The goal is a minimum direct gap of 2.667 eV for In2O3 (R-3c), within 0.010 eV. We vary the biaxial strain in the (11-20) plane and calculate with HSE06 in the unnamed code. We used structures relaxed with r2SCAN. Calculations are available only at -1.5, -0.75, 0, +0.75 and +1.5 %.

We start at 0 %. This gives 2.740 eV. This is too high. One run does not show which way to go. A second run at +1.5 % gives 2.589 eV. The last two runs suggest, by a straight line, about +0.73 %. The closest setting we can use is +0.75 %. It yields 2.665 eV. The target is reached within the tolerance. In total, three runs were made.